# Finding a crystal with a chosen density among crystals that contain oxygen

Among 12 crystals that contain oxygen, one with a density of 10.393 g/cm³ (tolerance 0.200 g/cm³) is sought. Each candidate is calculated separately, PBEsol in VASP.

Each candidate's mean atomic mass is known in advance, as follows:

| candidate | structure | mean atomic mass (u) |
|---|---|---|
| MgTi4O8 | R-3m | 26.44 |
| BaZrSnPbO6 | Pmm2 | 65.05 |
| TiSnO3 | cubic perovskite | 42.91 |
| SnSO | Imma | 55.59 |
| VInO4 | I4_1/amd | 38.29 |
| GePbCO | R3m | 76.96 |
| ZrHf3O8 | I-42m | 62.89 |
| Ba2HfVO6 | P4/mmm | 60.01 |
| TiCo2O4 | spinel | 32.82 |
| Ba3SrTi2O8 | Amm2 | 51.67 |
| Y3VO6 | P-62m | 41.37 |
| AlAu2BiO4 | P-3m1 | 86.74 |

The choice of candidates follows a trend seen earlier for crystals that contain oxygen. Those with a higher mean atomic mass mostly have a higher density.

The first candidate is TiSnO3. Its density comes out as 6.000 g/cm³. To bring the value up, GePbCO is chosen for its higher mean atomic mass (76.96 u). Result: 8.093 g/cm³. Too low. AlAu2BiO4, whose mean atomic mass is 86.74 u, is higher in mean atomic mass and gives 10.511 g/cm³. This crystal matches the target within the tolerance, which ends the search after three runs.